The question is which of 15 crystals of three elements has a Debye temperature of 177.1 K, within 20.0 K. I calculated candidates one at a time using RPBE in SIESTA.

I collected the mean nearest-neighbour distance of the candidates from earlier calculations in this table:

\begin{tabular}{lr}
\hline
candidate & mean nearest-neighbour distance (Å) \\
\hline
ScInO3 (R32) & 2.1384 \\
HfNbCl6 (Fm-3m) & 2.4714 \\
Mg2SeS (P-4m2) & 2.5577 \\
CaPdBr6 (R-3) & 2.6040 \\
BaAgBi (P6\_3/mmc) & 3.2265 \\
In3AsP2 (Imm2) & 2.6333 \\
NaAuHg (P-6m2) & 2.9784 \\
In2AsP (P3m1) & 2.6493 \\
SiGe2Sn (P-4m2) & 2.5581 \\
Cd2SeS (P-4m2) & 2.6337 \\
NbGe2Sn (P-4m2) & 2.6310 \\
CdPb2Se3 (P-3m1) & 3.0471 \\
TaNbC2 (P4/mmm) & 2.2491 \\
SrTiO3 (cubic perovskite) & 2.1472 \\
CdPb2S3 (P-3m1) & 2.9297 \\
\hline
\end{tabular}

Among crystals of three elements, a larger mean nearest-neighbour distance has mostly gone with a lower Debye temperature in earlier results, so I let that guide which candidate to try. I started with CdPb2S3, which gives 211.0 K. Too high. I moved to CdPb2Se3, whose mean nearest-neighbour distance is larger at 3.0471 Å, and got 176.2 K. This crystal fits the target within the tolerance, and I stopped the search after two runs.